This search aimed to find the pressure that brings the effective electron mass of LaBr3 (P6_3/m) to 2.259 mₑ, within 0.040 mₑ. All runs used TPSS in Quantum ESPRESSO. The crystal structures had been relaxed with r2SCAN before these calculations. The possible settings were 0, 1, 2 and 3 GPa, and runs were restricted to these.

A first run was made at 0 GPa and gave 2.410 mₑ.
After the first run at the end of the range gave too high a value, the only settings left were on one side of it. We ran 2 GPa next. The result was 1.632 mₑ.
The target was bracketed by 0 GPa and 2 GPa. We ran 1 GPa next, between the two, and obtained 2.273 mₑ.
This was close enough to 2.259 mₑ, which ended the search after three runs.
Interpolated between the runs, exactly 2.259 mₑ would be reached at about 1.02 GPa.